Here the question is at what biaxial strain in the (010) plane the minimum direct gap of ZnSiN2 (Pna2_1) comes to 4.636 eV within 0.020 eV, and it is answered by HSE06@PBE calculations run in GPAW. Before these calculations, the structures had been relaxed with PBE. Runs are restricted to -2, -1, 0, +1 and +2 %.

A value of 4.975 eV is obtained in the first run, at 0 %. To see which way to move from a value that is too high, the setting is changed to -1 %, where the result is 5.059 eV. Since the result moved the wrong way, +1 % is tried next, which lies on the other side and gives 4.838 eV. A linear estimate from the last two points puts the target near +2.8 %, so the next run is at +2 %, the closest available setting. It yields 4.639 eV. Since this is within the tolerance, no further runs are needed, and the search is complete after four runs.

For reference, the runs discussed above are summarized below in chronological order.

| strain (%) | minimum direct gap (eV) |
|---|---|
| 0 | 4.975 |
| -1 | 5.059 |
| 1 | 4.838 |
| 2 | 4.639 |